The task is to find, among 10 films that contain magnesium, one whose band gap equals 2.2 eV within 0.1 eV. Each candidate is calculated in turn with GPAW at the PBE level.

The table below lists the candidates together with their mean nearest-neighbour distance, as obtained in earlier calculations.

```
candidate         crystal structure                     film  mean nearest-neighbour distance (Å)
YMg(110)                  CsCl type                   10.8 Å                                 3.25
Mg2Zr9Al(111)                     –   8 Å, Mg at the surface                                 3.00
Mg6SiGeSn(100)                 Imm2                    9.2 Å                                 2.74
MgMnS2(010)                      Cm                    5.5 Å                                 2.40
MgIn(110)                    P4/mmm                    6.9 Å                                 3.16
MgMnGe(100)                  P4/nmm                    9.7 Å                                 2.57
Mg2TeSe(001)                      –  12 Å, Se at the surface                                 2.72
MgO(0001)                  P6_3/mmc                    6.3 Å                                 2.03
MgZn2CdS4(11-20)               P3m1                    6.0 Å                                 2.34
MgZn3Cd2(11-20)                   –   9 Å, Mg at the surface                                 2.72
```

In earlier results for films that contain magnesium, the mean nearest-neighbour distance and the band gap mostly change in opposite directions: a larger mean nearest-neighbour distance is accompanied by a smaller band gap. The choice of candidates follows this trend.

For Mg2Zr9Al(111), the first candidate, a band gap of 0.0 eV is calculated.

Too low a value calls for a smaller mean nearest-neighbour distance, and MgO(0001), with 2.03 Å, is calculated next, yielding 3.3 eV.

A straight line through the last two results puts the target at a mean nearest-neighbour distance of about 2.35 Å. Of the remaining candidates, MgZn2CdS4(11-20) comes nearest (2.34 Å) and gives 2.5 eV.

By a straight line through the last two points, the target lies near a mean nearest-neighbour distance of 2.46 Å. MgMnS2(010), with 2.40 Å, comes closest and gives 0.3 eV.

On the basis of the results obtained and the rule by which the search was guided, the wanted crystal is expected to have a mean nearest-neighbour distance between 2.34 Å and 2.40 Å. No untried candidate falls within this range, and the search is therefore closed without a match. The closest result, 2.5 eV, was obtained for MgZn2CdS4(11-20).